Our question is which of 13 crystals of space group P4/nmm has a density equal to 5.07 g/cm³, within a tolerance of 0.20 g/cm³. We answer it by calculating one candidate at a time, with PBEsol in VASP. Before we begin, we collect the known values of mean atomic mass for all candidates in a table.

| candidate | mean atomic mass (u) |
|---|---|
| YN | 51 |
| LaTiGe | 86 |
| LiMgBi | 80 |
| CrWO6 | 41 |
| RbAgS | 75 |
| ZrCd | 102 |
| Co2Sb | 80 |
| ZrCoP2 | 53 |
| CoCu | 61 |
| LaFePS | 64 |
| ZrTiC2 | 41 |
| TiGa | 59 |
| TiS | 40 |

For crystals of space group P4/nmm, earlier results suggest a simple rule: where the mean atomic mass is higher, the density is mostly higher as well. We let this rule guide the search. A first calculation is made for YN. The result is 5.70 g/cm³. Because this is too high, the next run is for CrWO6, a crystal with a lower mean atomic mass (41 u). It yields 4.97 g/cm³. This is the crystal we were looking for, and the search ends here after two runs.